The task is to find, among 13 crystals of three elements, a crystal whose minimum direct gap is 1.92 eV, to within 0.10 eV. Each candidate is calculated in turn with PW91 in Quantum ESPRESSO. Before these calculations, the structures had been relaxed with another method, PBEsol. The table below gives the known mean atomic mass of each candidate.

```
candidate         mean atomic mass (u)
MgGeO3 (R32)                      29.0
Li2CuCl3 (P-3m1)                  30.6
AlGa2N3 (P3m1)                    34.7
LiAgF2 (R-3m)                     38.2
Li2CuI3 (P-3m1)                   76.4
Li2CuBr3 (P-3m1)                  52.9
ZrHfO4 (P-4m2)                    55.6
ZnAl2O4 (spinel)                  26.2
ScAlN2 (P3m1)                     25.0
ZrHfS4 (P4/nbm)                   66.3
Cs2SnBr6 (Fm-3m)                  96.0
MgHgSe2 (P3m1)                    95.7
Zn3PbS4 (P3m1)                    66.4
```

Among crystals of three elements, earlier results show a general pattern: where the mean atomic mass is higher, the minimum direct gap is mostly smaller. This helps guide the search. First we calculate ZrHfO4 and obtain 4.41 eV. This is above the target. A higher mean atomic mass should help. MgHgSe2 has a mean atomic mass of 95.7 u, and its result is 0.28 eV. A linear estimate from the two most recent results suggests a mean atomic mass of roughly 79.8 u. The closest candidate left is Li2CuI3, at 76.4 u, which yields 1.87 eV. With this result the search ends: this crystal is the one that was looked for.